Which of 9 crystals of space group Pm-3m that contain nitrogen has a density of states near the Fermi level of 0.32 states/eV per atom, within 0.01 states/eV per atom? We calculate the density of states near the Fermi level for one candidate at a time with LAK in VASP 6.6.1. All structures used here had first been relaxed with r2SCAN. The table below lists the known mean atomic mass of each candidate.

| candidate | mean atomic mass (u) |
|---|---|
| Zr3WN4 | 64 |
| Hf3NbN4 | 86 |
| Hf3TiN4 | 80 |
| Zr3TiN4 | 47 |
| ScHf3N4 | 80 |
| V4CN3 | 32 |
| Zr3NbN4 | 53 |
| ZrHf3N4 | 85 |
| Hf3InN4 | 88 |

Previous results for crystals of space group Pm-3m that contain nitrogen point to a simple trend, in which those with a higher mean atomic mass mostly have a lower density of states near the Fermi level. The choice of candidates follows this trend. The first candidate is V4CN3, and its density of states near the Fermi level comes out as 0.73 states/eV per atom. To bring the result down, we choose Hf3InN4, whose mean atomic mass is higher at 88 u. The calculation gives 0.30 states/eV per atom. The straight line through the last two results meets the target at a mean atomic mass of about 85 u, so ZrHf3N4, with 85 u, comes next. It gives 0.31 states/eV per atom. Its value matches the target of 0.32 states/eV per atom within the tolerance, so this is the crystal the search was meant to find.